**Searching films with (100) faces that contain selenium for a wanted surface energy**

We have 9 films with (100) faces that contain selenium to choose from. We want one with a surface energy of 1.171 J/m², give or take 0.020 J/m². Each candidate is calculated in turn with PET-OMAD-S in UPET.

We already know the mean nearest-neighbour distance of each candidate from earlier calculations:

```
candidate        crystal structure    film  mean nearest-neighbour distance (Å)
Zn4TeSe2S(100)               I-42m  14.2 Å                                2.355
Cd3Se2S(100)                 I-4m2   8.6 Å                                2.533
Cd2HgSe2S(100)                Imm2   8.5 Å                                2.540
Pb5SeS4(100)                  Immm   4.3 Å                                2.708
MgCd4Se4S(100)                Imm2   8.5 Å                                2.536
RuTeSe(100)                 Pmn2_1   7.9 Å                                2.423
Cd5TeSe2S2(100)               Imm2   8.6 Å                                2.543
HgGeSe2(100)                Pmn2_1   3.9 Å                                2.484
Sn3TeSe2(100)                 Immm   8.7 Å                                2.806
```

Earlier results give us a rule of thumb for films with (100) faces that contain selenium. When the mean nearest-neighbour distance is larger, the surface energy is mostly lower. This guides which candidate we try.

We start with Cd2HgSe2S(100). The result is 0.295 J/m².

The result is too low. We move to a smaller mean nearest-neighbour distance and take RuTeSe(100) (2.423 Å). It gives 1.162 J/m².

That is close enough to 1.171 J/m². This crystal is the one we wanted.